The pressure is sought at which the mean nearest-neighbour distance of Nb2Pb4O9 (P-3m1) reaches 2.1414 Å, within 0.0010 Å. This is answered by calculations with SevenNet-0 in SevenNet. Runs are possible only at 0, 2, 4 and 8 GPa.

First, 8 GPa is tried. It gives 2.1258 Å. The present value is too low. The side to search is set by a known relation: pressure usually brings the atoms closer together. Accordingly 2 GPa is used. It yields 2.1420 Å. This is within the tolerance, and the search ends.